Searching among crystals that contain lead for a chosen minimum direct gap

The target is a minimum direct gap of 0.4 eV, with a tolerance of 0.1 eV, and the candidates are 16 crystals that contain lead. Their minimum direct gap is calculated one by one with PBEsol in the unnamed plane-wave code. For each candidate, the mean nearest-neighbour distance is already known from earlier calculations. These values are listed below.

```json
[
  {"candidate": "MgPb5Te3Se3 (P3m1)", "mean nearest-neighbour distance (Å)": 2.885},
  {"candidate": "K2Ge2Pb2O7 (P-3)", "mean nearest-neighbour distance (Å)": 1.981},
  {"candidate": "ZrSn2Pb3O9 (P4mm)", "mean nearest-neighbour distance (Å)": 2.138},
  {"candidate": "ZrSnPb2O6 (P4/mmm)", "mean nearest-neighbour distance (Å)": 2.210},
  {"candidate": "Pb3Se2S (C2/m)", "mean nearest-neighbour distance (Å)": 2.996},
  {"candidate": "Pb4SeS3 (R-3m)", "mean nearest-neighbour distance (Å)": 2.966},
  {"candidate": "Sc2Pb2Te5 (Cm)", "mean nearest-neighbour distance (Å)": 2.929},
  {"candidate": "MgSnPbBr6 (P312)", "mean nearest-neighbour distance (Å)": 2.760},
  {"candidate": "PbTe (rock salt)", "mean nearest-neighbour distance (Å)": 3.221},
  {"candidate": "Si4GePbN8 (Pm)", "mean nearest-neighbour distance (Å)": 1.771},
  {"candidate": "HfTiPb2O6 (R3m)", "mean nearest-neighbour distance (Å)": 2.057},
  {"candidate": "Pb4TeSe2S (P4mm)", "mean nearest-neighbour distance (Å)": 2.943},
  {"candidate": "HfSnPb2O6 (Pmm2)", "mean nearest-neighbour distance (Å)": 2.128},
  {"candidate": "Ba2Zr3PbO9 (P4/mmm)", "mean nearest-neighbour distance (Å)": 2.252},
  {"candidate": "HfTiPb2O6 (Fm-3m)", "mean nearest-neighbour distance (Å)": 2.141},
  {"candidate": "Sr2ZrPbO6 (Amm2)", "mean nearest-neighbour distance (Å)": 2.163}
]
```

The choice was guided by a trend seen in earlier results for crystals that contain lead, namely that a larger mean nearest-neighbour distance mostly comes with a smaller minimum direct gap.

Starting with HfTiPb2O6 (R3m), the calculated minimum direct gap is 2.7 eV.

The value exceeds the target, and the search therefore moves to a larger mean nearest-neighbour distance. For Pb3Se2S, with a mean nearest-neighbour distance of 2.996 Å, the result is 0.2 eV.

By a linear estimate from the last two runs, the target lies at a mean nearest-neighbour distance of about 2.921 Å. The calculation for the nearest remaining candidate, Sc2Pb2Te5 with 2.929 Å, gives 1.0 eV.

As this is above the target, the next candidate is Pb4SeS3, whose mean nearest-neighbour distance of 2.966 Å is larger. Its calculation yields 0.2 eV.

With the result too low, Pb4TeSe2S is chosen next for its smaller mean nearest-neighbour distance of 2.943 Å. It gives 0.4 eV.

With this result the search is complete: this crystal is the one that was looked for, and it took five runs to find it.